## Screening crystals of space group C2/m for a chosen formation energy

A formation energy of -0.7305 eV/atom, within 0.0300 eV/atom, is sought among 11 crystals of space group C2/m, calculating the candidates one by one with PBEsol in Quantum ESPRESSO 7.5. The candidates and their known mean atomic mass are these:

\begin{tabular}{lr}
\hline
candidate & mean atomic mass (u) \\
\hline
Co4Ru & 67.4 \\
Sr2MgB2S6 & 37.6 \\
CoPd & 82.7 \\
Ta2Cr2CN3 & 65.0 \\
W2Mo3 & 131.1 \\
CoPt & 127.0 \\
YGaInSb3 & 106.5 \\
AlIn4N5 & 55.6 \\
In2Cu & 97.7 \\
Li2FeSe3 & 51.1 \\
WP2 & 81.9 \\
\hline
\end{tabular}

The choice is guided by earlier results for crystals of space group C2/m, in which the formation energy is mostly higher where the mean atomic mass is higher. The search starts with Sr2MgB2S6, which gives -1.2391 eV/atom. This result is too low, so a crystal with a higher mean atomic mass is taken next: Ta2Cr2CN3, with a mean atomic mass of 65.0 u. It gives -0.7399 eV/atom. The result for Ta2Cr2CN3, -0.7399 eV/atom, lies within the tolerance, and the search ends after two runs.